### The pressure at which Ni2Cu3Pd4Sn3 (P3m1) reaches a given volume per atom

For Ni2Cu3Pd4Sn3 (P3m1), the question is which pressure brings the volume per atom to 14.72 Å³, within 0.03 Å³. Runs with PET-MAD-S 1.6 in UPET 0.3.1 settle it. We are restricted to the settings 0, 2, 4 and 6 GPa, since these are the only ones for which calculations can be run.

The first run, at 2 GPa, gives 14.53 Å³. It helps here to recall that pressure lowers the volume per atom. The value obtained so far is too low, so the next run uses 0 GPa, on the side this indicates, and yields 14.73 Å³. The result meets the target of 14.72 Å³ within the tolerance, which ends the search after two runs.